Which of 9 films with (10-10) faces has a net spin moment per atom of 0.315 μB, within 0.030 μB? Calculations with LDA in VASP answer this, one candidate at a time.

Earlier calculations provide the density of states near the Fermi level for every candidate, as collected below.

| candidate | crystal structure | film | DOS within 0.2 eV of the Fermi level (states/eV per atom) |
|---|---|---|---|
| CoPd(10-10) | P-3m1 | 9.1 Å | 1.12 |
| MnNiS2(10-10) | R-3m | 4.8 Å | 0.75 |
| LiFeS2(10-10) | P-3m1 | 5.8 Å | 0.42 |
| NbMnGe(10-10) | P-62m | 5.5 Å | 0.94 |
| NiPt(10-10) | R-3m | 4.6 Å | 1.93 |
| NiPd(10-10) | R-3m | 5.3 Å | 1.76 |
| TiFe2(10-10) | P6_3/mmc | 11.9 Å | 1.35 |
| SmTe(10-10) | NiAs type | 3.8 Å | 5.48 |
| CoRu3(10-10) | – | 9 Å, Co at the surface | 1.30 |

Earlier results for films with (10-10) faces show that those with a higher density of states near the Fermi level mostly have a larger net spin moment per atom as well, and this guides the choice among the candidates.

The first candidate is SmTe(10-10), whose net spin moment per atom comes out as 2.999 μB. This is too high, so a crystal with a lower density of states near the Fermi level comes next: CoPd(10-10), whose density of states near the Fermi level is 1.12 states/eV per atom. It gives 1.006 μB. Since the result exceeds the target, we turn to a lower density of states near the Fermi level and take LiFeS2(10-10), with 0.42 states/eV per atom, which gives 0.000 μB. On a linear estimate from the last two results, the target corresponds to a density of states near the Fermi level of roughly 0.64 states/eV per atom. The closest remaining candidate is MnNiS2(10-10), at 0.75 states/eV per atom, which yields 0.335 μB. That agrees with 0.315 μB within the tolerance, so this crystal is the one we were looking for.